### Searching crystals that contain zinc for a desired band gap

Our target is a band gap of 0.89 eV, within 0.09 eV, among 9 crystals that contain zinc. Candidates are calculated one at a time with revPBE in FLEUR. The geometries used throughout were relaxed beforehand with PBE, a different method from the one used for the properties.

The mean atomic mass of each candidate is already available, as the following table shows.

```
candidate  structure  mean atomic mass (u)
ZnS           P6_3mc                  48.7
BaZnNF        P4/nmm                  58.9
Mg6ZnCdO8       C2/m                  28.2
Mn2ZnSe4      spinel                  70.2
MgZnO2          P3m1                  30.4
ZnO         P4_2/mnm                  40.7
YZnIn           Imma                  89.7
CaZnO2         P-6m2                  34.4
ZnCdO2         P-6m2                  52.4
```

For crystals that contain zinc, earlier results indicate that the band gap is mostly smaller where the mean atomic mass is higher. We rely on this when choosing candidates. First in line is Mn2ZnSe4. Its band gap is 0.00 eV. Being below the target, this calls for a candidate with a lower mean atomic mass. ZnCdO2, at 52.4 u, gives 0.00 eV. The value lies below the target, so we move to MgZnO2, whose lower mean atomic mass of 30.4 u should help. It gives 1.83 eV. From a linear estimate based on the last two results, the target corresponds to a mean atomic mass near 41.7 u. The closest remaining candidate is ZnO (40.7 u), which yields 0.85 eV. This is close enough to 0.89 eV to satisfy the tolerance, and we take this crystal as the result.